At which pressure does the volume per atom of Y2TaNbO8 (P2) reach 12.00 Å³, within 0.04 Å³? We answer this with r2SCAN calculations in VASP. Our choice is restricted to 0, 4, 8 and 12 GPa, because these are the only settings at which a run can be done.

We start at 0 GPa and obtain 12.26 Å³. So far the result is too high. We know that pressure lowers the volume per atom, and this tells us which side to move to. The next setting is 8 GPa, and it gives 11.71 Å³.

A linear estimate from the last two runs puts the target near 3.8 GPa. We run at 4 GPa, the closest available setting, and get 11.97 Å³. That is within the tolerance, and the search ends here.

For reference, all of these runs are collected here in the order they were carried out.

```
pressure (GPa),volume per atom (Å³)
0,12.26
8,11.71
4,11.97
```